The density of ZnS (P6_3mc) depends on the biaxial strain in the (10-10) plane. Using HISS in the unnamed plane-wave code, we search for the setting that brings it to 4.318 g/cm³, within 0.009 g/cm³. Only the settings -3.6, -2.4, -1.2 and 0 % can be used in the calculations.

Starting at -2.4 %, the value comes out as 4.252 g/cm³.

It is known that stretching a crystal usually lowers its density. With the present value too low, the search therefore continues with -3.6 %, and the result is 4.313 g/cm³. The result falls within the tolerance, and the search stops after two runs.